Target: a volume per atom of 20.80 Å³ for ZrPbS (P4/nmm), within 0.02 Å³. Variable: pressure. Method: SevenNet-l3i5 in SevenNet 0.13.0. The available settings are restricted to 0, 0.5, 1 and 1.5 GPa.

Run 1 is made at 0 GPa. Result: 21.26 Å³. 1 GPa is chosen next because the value so far is too high and pressure lowers the volume per atom. It gives 20.94 Å³. A straight line through the two latest results gives about 1.44 GPa. The nearest setting that can be used is 1.5 GPa. It gives 20.80 Å³. The value is within the tolerance. The search ends.